**The biaxial strain in its plane at which Sb2TeSe2 (single layer) reaches a target film height**

At which biaxial strain in its plane does the film height of Sb2TeSe2 (single layer) reach 6.83 Å, within 0.02 Å? PBEsol calculations in Quantum ESPRESSO 7.5 answer this. The set of possible settings consists of -1.5, 0, +1.5 and +3 % and nothing in between.

A first run at 0 % returns 6.93 Å. Since the value is too high and the direction unknown, we add a run at +1.5 %. It returns 6.82 Å. With this run the target 6.83 Å is met within the tolerance. The search is complete after two runs. Interpolating between the runs, exactly 6.83 Å would occur at about +1.36 %.